At which pressure does the mean nearest-neighbour distance of MoSiC2 (P-4m2) reach 1.911 Å, give or take 0.001 Å? Calculations with LDA in CP2K can answer that. Runs are possible at 0, 2.5, 5 and 7.5 GPa, and at no other settings.

We start at 0 GPa and get 1.919 Å. Physics gives a clear hint here, since pressure usually brings the atoms closer together. As the value so far is too high, the next step is 5 GPa, which yields 1.904 Å.

On a straight line through the last two points, the target sits at about 2.7 GPa. The closest setting available is 2.5 GPa, with a result of 1.911 Å. That is within the tolerance, so the search ends here after three runs.

Here is the full list of runs, set out in the order in which they were made.

| pressure (GPa) | mean nearest-neighbour distance (Å) |
|---|---|
| 0 | 1.919 |
| 5 | 1.904 |
| 2.5 | 1.911 |